Finding the pressure that gives LaTaCd2N4 (I-4m2) a target mean nearest-neighbour distance

We ask at which pressure the mean nearest-neighbour distance of LaTaCd2N4 (I-4m2) reaches 2.2315 Å, within 0.0020 Å, and answer with PBE calculations in SIESTA 5.4.2. Runs are available at 0, 3, 6 and 12 GPa and at no other setting.

The search begins at 6 GPa, which gives 2.2122 Å.
The value so far is too low. Since pressure usually brings the atoms closer together, the search moves to 3 GPa, which gives 2.2214 Å.
A straight line through the two latest points meets the target near −0.3 GPa. At 0 GPa, the closest available setting, we obtain 2.2317 Å.
The value is close enough to the target, so the search concludes after three runs.